## Sheets that contain tellurium: screening for a target electron affinity

Our aim is a crystal with an electron affinity of 4.655 eV, within 0.010 eV, among 9 sheets that contain tellurium. We calculate candidates one after the other with PBE+D3 in Quantum ESPRESSO 7.5. A relaxation with PBE+D3(BJ) provides the crystal structures for these calculations.

The table shows the band gap of every candidate, taken from earlier calculations.

```
candidate          form  band gap (eV)
Ga2TeSe        2 layers            1.1
BiSbTe3        2 layers            0.5
Bi2Te3         2 layers            0.6
Sb2TeSe2   single layer            0.9
Bi2Te2S    single layer            1.0
Bi2Te2Se       3 layers            0.4
BiSbTe2Se      2 layers            0.4
Bi3SbTe6   single layer            0.9
BiSbTeSe2      3 layers            0.5
```

Among sheets that contain tellurium, a larger band gap mostly goes with a smaller electron affinity, according to earlier results. The search uses this to pick candidates.

1. The search begins with BiSbTe3. Its electron affinity is 4.337 eV.
2. To bring the value up, we take Bi2Te2Se, a crystal with a smaller band gap of 0.4 eV. The result is 4.651 eV.

The result identifies this crystal as the one sought, which completes the search.